On the biaxial strain in the (0001) plane needed for a given mean nearest-neighbour distance in In4AuPt (R-3m)

To find the biaxial strain in the (0001) plane that brings the mean nearest-neighbour distance of In4AuPt (R-3m) to 2.7599 Å within 0.0004 Å, runs with PBEsol in VASP 6.6.1 are made at several settings. Runs could be performed at 0, +0.75, +1.5 and +2.25 % and at no other settings.

The search begins at 0 %, which gives 2.7580 Å. Here the value was too low, and stretching a crystal usually moves its atoms apart. The next setting chosen on that basis was +1.5 %, giving 2.7631 Å. Drawing a straight line through the last two results puts the target near +0.56 %, so the next run is at +0.75 %, the closest setting available. It gives 2.7599 Å. That result is within the tolerance, and no further runs were needed.